# Which of the films with (11-20) faces has the wanted ionisation energy

Among 17 films with (11-20) faces, we looked for one with an ionisation energy of 5.49 eV, allowing 0.05 eV, and evaluated the candidates one by one with SCAN in VASP 6.6.1. The geometries used here come from earlier relaxations with r2SCAN.

The table below lists the band gap of each candidate, as known from earlier calculations.

| candidate | crystal structure | film | band gap (eV) |
|---|---|---|---|
| B3AsP2(11-20) | P3m1 | 9.8 Å | 0.695 |
| MgCdTe2(11-20) | R3m | 11.4 Å | 2.112 |
| KSn2AsBr2(11-20) | P-6m2 | 6.3 Å | 0.336 |
| Al3Ga2As5(11-20) | R3m | 6.0 Å | 0.550 |
| AlGa2Sb2As(11-20) | P3m1 | 8.5 Å | 0.944 |
| Cd2HgS3(11-20) | P3m1 | 4.1 Å | 2.026 |
| YH2Cl(11-20) | P6/mmm | 15.2 Å | 1.385 |
| Al4GaAsP4(11-20) | R3m | 5.8 Å | 0.661 |
| Ga2SbAs(11-20) | P3m1 | 10.6 Å | 0.916 |
| SrAlSnH(11-20) | P3m1 | 8.9 Å | 0.516 |
| ZnCdO2(11-20) | R3m | 6.9 Å | 1.119 |
| Al2InSb3(11-20) | P3m1 | 8.9 Å | 0.966 |
| Cd2HgTe2Se(11-20) | P3m1 | 4.5 Å | 1.760 |
| Cd2HgTeS2(11-20) | P3m1 | 4.3 Å | 1.962 |
| CdTe(11-20) | wurtzite | 13.8 Å | 1.621 |
| MgPbSe2(11-20) | R-3m | 8.1 Å | 2.029 |
| Al2GaSb3(11-20) | P3m1 | 4.3 Å | 1.495 |

Among films with (11-20) faces, a larger band gap has mostly gone with a higher ionisation energy in earlier results, and this guides which candidate to try.

A first calculation for Cd2HgS3(11-20) yields an ionisation energy of 6.05 eV.

The value is above the target, and the next candidate therefore has a smaller band gap. For YH2Cl(11-20), with 1.385 eV, the result is 4.80 eV.

The last two results, taken on a straight line, call for a band gap near 1.739 eV, and the best match remaining, Cd2HgTe2Se(11-20) with 1.760 eV, gives 5.53 eV.

This is within the tolerance, so the crystal sought has been found after three runs.